We look for the share of Se replaced by Te that brings the mean nearest-neighbour distance of MgSe (rock salt) to 2.731 Å, with a tolerance of 0.010 Å. The calculations use PBEsol as implemented in VASP 6.6.1. Runs can be carried out at 0, 25, 50, 75 and 100 % but not in between or beyond these settings.

At 25 %, the starting point, the result is 2.789 Å. Since the result is too high and the direction is not yet known, a second run at 0 % is needed. It yields 2.724 Å. With the result inside the tolerance around the target of 2.731 Å, the search is complete. If we interpolate between the runs, the point where the result equals 2.731 Å lies near 2.7 %.